## Volume per atom of AlGa6SbAs6 (Cm) as a function of biaxial strain in the (001) plane

Using PBEsol in GPAW, I searched for the biaxial strain in the (001) plane at which AlGa6SbAs6 (Cm) has a volume per atom of 23.56 Å³, within 0.05 Å³. Only the settings -1.6, -0.8, 0, +0.8 and +1.6 % are open to calculation here.

The first run, at 0 %, gives 23.80 Å³. The current value is too high. From physics, stretching a crystal usually gives it more volume. The next setting is therefore -1.6 %, and there the value is 23.33 Å³.

Drawing a straight line through the last two points puts the target at about -0.82 %. At -0.8 %, the closest available setting, the result is 23.56 Å³. The result meets the target of 23.56 Å³ within the tolerance, so the search ends after three runs.